The question is at which biaxial strain in the (001) plane the density of Nb (bcc) comes to 8.52 g/cm³, within 0.01 g/cm³. The runs use PBE in CP2K 2026.2. Runs are possible only at -1.5, -0.75, 0, +0.75 and +1.5 %.

Run 1 is at +0.75 %. It gives 8.40 g/cm³. The value so far is too low. Since stretching a crystal usually lowers its density, the next setting is 0 %. It gives 8.46 g/cm³.

A straight line through the last two runs reaches the target at about -0.75 %. The nearest available setting is -0.75 %. It gives 8.52 g/cm³. The result is close enough to the target. No further run is needed.